### The minimum direct gap of KLiTa2O6 (R3) as the pressure is varied

Using SIESTA and revPBE, we look for the pressure at which the calculated minimum direct gap of KLiTa2O6 (R3) equals 2.89 eV, allowing a deviation of 0.02 eV. You are limited to the settings 0, 1.5, 3 and 6 GPa, and no runs can be made at values in between.

The first calculation, at 0 GPa, yields 2.67 eV.

Run one took an extreme setting and fell short. Settings on one side are all that is left. Trying 3 GPa gives 2.93 eV.

With the target enclosed by the runs at 0 GPa and 3 GPa, a setting between the two, 1.5 GPa, is the natural next step. It yields 2.89 eV.

The result is within the accepted tolerance, so we can stop.

The following table gathers the runs just described, keeping the order in which they were done.

```
pressure (GPa)  minimum direct gap (eV)
0                                  2.67
3                                  2.93
1.5                                2.89
```